Calculations with r2SCAN+D3(BJ)-ATM in the unnamed code were used to find, among 11 films that contain scandium, one whose band gap is 1.53 eV, within 0.10 eV. One candidate was calculated at a time. Listed below is the mean nearest-neighbour distance of each candidate, taken from earlier calculations.

```json
[
  {"candidate": "Sc6TeO12(11-20)", "crystal structure": "R-3", "film": "9.2 Å", "mean nearest-neighbour distance (Å)": 1.96},
  {"candidate": "ScAlN2(110)", "crystal structure": "P4/mmm", "film": "10.7 Å", "mean nearest-neighbour distance (Å)": 2.08},
  {"candidate": "Sc5As4Se(110)", "crystal structure": "I4/m", "film": "12.1 Å", "mean nearest-neighbour distance (Å)": 2.61},
  {"candidate": "ScVO4(001)", "crystal structure": "I4_1/a", "film": "5.3 Å", "mean nearest-neighbour distance (Å)": 1.77},
  {"candidate": "YSc4GaN6(110)", "crystal structure": "–", "film": "9 Å, Ga at the surface", "mean nearest-neighbour distance (Å)": 2.16},
  {"candidate": "LaScO3(001)", "crystal structure": "Pnma", "film": "5.6 Å", "mean nearest-neighbour distance (Å)": 2.09},
  {"candidate": "ScHfTaO6(100)", "crystal structure": "P4_2nm", "film": "4.8 Å", "mean nearest-neighbour distance (Å)": 1.91},
  {"candidate": "ScN(001)", "crystal structure": "rock salt", "film": "15.8 Å", "mean nearest-neighbour distance (Å)": 2.21},
  {"candidate": "ScInN2(110)", "crystal structure": "P4/mmm", "film": "11.5 Å", "mean nearest-neighbour distance (Å)": 2.24},
  {"candidate": "Sc3InN4(110)", "crystal structure": "P4/mmm", "film": "4.6 Å", "mean nearest-neighbour distance (Å)": 2.15},
  {"candidate": "Sc4InN5(110)", "crystal structure": "I4/mmm", "film": "4.5 Å", "mean nearest-neighbour distance (Å)": 2.15}
]
```

For films that contain scandium, a larger mean nearest-neighbour distance has been found in earlier results to go mostly with a smaller band gap. The choice was guided by this.

For ScN(001), the first candidate, the band gap came out as 0.31 eV.

Too low, so the search moved to a smaller mean nearest-neighbour distance, choosing ScAlN2(110) at 2.08 Å. It gave 1.73 eV.

From a straight line through the last two results, a mean nearest-neighbour distance of about 2.10 Å would be needed. LaScO3(001), with 2.09 Å, is the closest of those left and gave 3.94 eV.

For LaScO3(001), the result went the wrong way, which shows that the mean nearest-neighbour distance does not decide everything. The search was continued from there. To bring the result down, YSc4GaN6(110) was taken next, as its mean nearest-neighbour distance of 2.16 Å is larger. It gave 0.78 eV.

Too low a result was obtained, and the next candidate, Sc3InN4(110), was picked for its smaller mean nearest-neighbour distance of 2.15 Å. Its result is 1.46 eV.

This lies within the tolerance, and the search was stopped after five runs, with this crystal as the result.